# Matching a required formation energy within crystals of space group P4/mmm

Which of 12 crystals of space group P4/mmm has a formation energy of -2.4142 eV/atom, within 0.1000 eV/atom? The formation energy is calculated with SCAN in VASP, one candidate at a time. In the following table, the mean nearest-neighbour distance known from earlier calculations is shown for each candidate.

```
candidate  mean nearest-neighbour distance (Å)
NbAl5Rh4                                2.5821
FeCo3                                   2.4530
NaBi                                    3.3893
AgPb                                    3.1224
BaTi2SnO6                               2.1293
TiNbPb2O6                               2.1376
TiAl5Rh                                 2.5667
CaTiAl2O6                               1.9436
CoRuSi2                                 2.4220
Mg2SnPBr3                               2.8030
TiAl5Ir                                 2.5750
FeRuSi4                                 2.3477
```

Among crystals of space group P4/mmm, those with a larger mean nearest-neighbour distance have mostly been found to have a higher formation energy as well. The choice is guided accordingly. The first candidate is NbAl5Rh4, and its formation energy comes out as -1.1398 eV/atom. Too high a value calls for a smaller mean nearest-neighbour distance, and BaTi2SnO6, with 2.1293 Å, is calculated next, yielding -2.9497 eV/atom. By a straight line through the last two points, the target lies near a mean nearest-neighbour distance of 2.2633 Å. FeRuSi4, with 2.3477 Å, comes closest and gives -0.3414 eV/atom. A straight line through the last two results puts the target at a mean nearest-neighbour distance of about 2.1741 Å. Of the candidates left, TiNbPb2O6 comes nearest, at 2.1376 Å. It gives -2.4004 eV/atom. The search is ended here, since this crystal is the one sought. It was found after four runs.